We search 12 crystals of space group I-4m2 that contain sulfur for one with a minimum direct gap of 0.75 eV, within 0.09 eV, and calculate the minimum direct gap with PBE in FLEUR for one candidate at a time. We relax the crystal structures with PBEsol before these calculations.

We already know the mean atomic mass of all candidates, as the following table shows.

```json
[
  {"candidate": "Mg4CdS5", "mean atomic mass (u)": 36.99},
  {"candidate": "LiZnInS2", "mean atomic mass (u)": 50.25},
  {"candidate": "Cd3Se2S", "mean atomic mass (u)": 87.87},
  {"candidate": "Mg3Se2S", "mean atomic mass (u)": 43.82},
  {"candidate": "Zn2HgSe2S", "mean atomic mass (u)": 86.89},
  {"candidate": "Hg2PbSeS2", "mean atomic mass (u)": 125.25},
  {"candidate": "NaLiZnS2", "mean atomic mass (u)": 31.89},
  {"candidate": "ZnCd2S3", "mean atomic mass (u)": 64.40},
  {"candidate": "MgZn2Se2S", "mean atomic mass (u)": 57.51},
  {"candidate": "LiZnAgS2", "mean atomic mass (u)": 48.86},
  {"candidate": "ZrHfS4", "mean atomic mass (u)": 66.33},
  {"candidate": "KLiZnS2", "mean atomic mass (u)": 35.11}
]
```

Earlier results for crystals of space group I-4m2 that contain sulfur show that those with a higher mean atomic mass mostly have a smaller minimum direct gap, and this guides the choice.

The first candidate is Mg4CdS5, and its minimum direct gap comes out at 2.74 eV. The last value lies above the target, so the next candidate needs a higher mean atomic mass. We choose Cd3Se2S (87.87 u), which gives 0.73 eV. This crystal is the one the search looks for, so it ends here.